We search for the pressure that brings the volume per atom of Co2Ni2RuSi10 (R3m) to 12.903 Å³. The tolerance is 0.020 Å³. All runs use PET-OMAD-S in UPET. The settings available for runs are 0, 1.5, 3 and 4.5 GPa, and no others.

We start at 0 GPa. The result is 13.123 Å³. So far the result is too high. Since pressure lowers the volume per atom, the next run uses 1.5 GPa. The result is 13.012 Å³. A straight line through the last two runs reaches the target at about 3.0 GPa. The nearest available setting is 3 GPa. It gives 12.907 Å³. This result meets the target. The search stops after three runs.